The strain along [010] under uniaxial stress required for a given mean nearest-neighbour distance of LiAuTe (Fddd)

For LiAuTe (Fddd), the strain along [010] under uniaxial stress is sought at which the mean nearest-neighbour distance equals 2.6647 Å, within 0.0010 Å. Calculations with PET-OMAD-S, carried out in UPET 0.3.1, provide the answer. Only the settings -1.5, 0, +1.5 and +3 % are accessible to calculation.

The first run, at −1.5 %, gives 2.6486 Å. The next run uses 0 % and gives 2.6552 Å. This setting was chosen because the value so far was too low, and stretching a crystal usually moves its atoms apart. A linear estimate from the last two results places the target near +2.2 %. The run is therefore made at +1.5 %, the closest setting available, and yields 2.6646 Å. This value lies within the tolerance, so no further runs are needed.

For reference, every run is collected below in the order of execution.

```
strain (%)  mean nearest-neighbour distance (Å)
−1.5                                     2.6486
0                                        2.6552
1.5                                      2.6646
```